**Matching a set formation energy within crystals that contain molybdenum**

We look among 10 crystals that contain molybdenum for one whose formation energy is -0.7103 eV/atom, to within 0.0200 eV/atom. Each candidate is calculated separately with PBE+D3(BJ) in GPAW. Each candidate with its mean atomic mass, which we already have:

```
candidate   structure  mean atomic mass (u)
Zr2MoSnS8        P3m1                    54
HfMoS4             Pm                    67
NbWMo2S8         Pmm2                    60
WMoSeS3            Pm                    76
ReMo3Se4S4         Pm                    77
TaMo3Te3S5         Pm                    84
TiMoS4          P-6m2                    45
TaW2MoSe8        P3m1                   106
Hf2MoSnS8        P3m1                    69
Nb2WMoS8           Cm                    60
```

Earlier results for crystals that contain molybdenum show that those with a higher mean atomic mass mostly have a higher formation energy. That guides the choice here.

NbWMo2S8 first. Its formation energy is -1.0418 eV/atom.

Below target. Next is TaMo3Te3S5, with a higher mean atomic mass of 84 u. Result: -0.6967 eV/atom.

That fits, so the search stops with this crystal after two runs.